# Determination of the strain along [11-20] under uniaxial stress that gives Ga8TeSe7 (P3m1) a specified band gap

The search concerns Ga8TeSe7 (P3m1) and asks which strain along [11-20] under uniaxial stress brings its band gap to 0.46 eV, within 0.01 eV. The answer is obtained from vdW-DF-C09 calculations in SIESTA 5.4.2. All calculations used structures that had previously been relaxed with PBE+D3(BJ). Calculations are available only at 0, +0.5, +1 and +1.5 %.

The first run, at 0 %, gives 0.52 eV. A value that is too high at the very edge of the range leaves only one direction open. Accordingly, +0.5 % is tried next, with a result of 0.49 eV. A straight line through the two most recent results suggests the target near +1.00 %. The closest available setting is at +1 %, and there the value is 0.46 eV. This lies within the tolerance, and no further runs are required.

For reference, all runs are collected in the table below in chronological order.

\begin{tabular}{lr}
\hline
strain (\%) & band gap (eV) \\
\hline
0 & 0.52 \\
0.5 & 0.49 \\
1 & 0.46 \\
\hline
\end{tabular}